**Tuning LiNbZnO4 (P4_122) to a wanted mean nearest-neighbour distance by varying the biaxial strain in the (100) plane**

To find the biaxial strain in the (100) plane that brings the mean nearest-neighbour distance of LiNbZnO4 (P4_122) to 1.9255 Å (within 0.0005 Å), I ran a series of PBEsol calculations with VASP. You can't pick an arbitrary value here. Runs are possible only at -1, -0.5, 0, +0.5 and +1 %.

The run at 0 % is the starting point, and it yields 1.9304 Å. At this point the result is too high. The physics helps here: stretching a crystal usually moves its atoms apart. So −1 % is the sensible next step, and it returns 1.9253 Å. That meets the target within the tolerance, and the search ends here.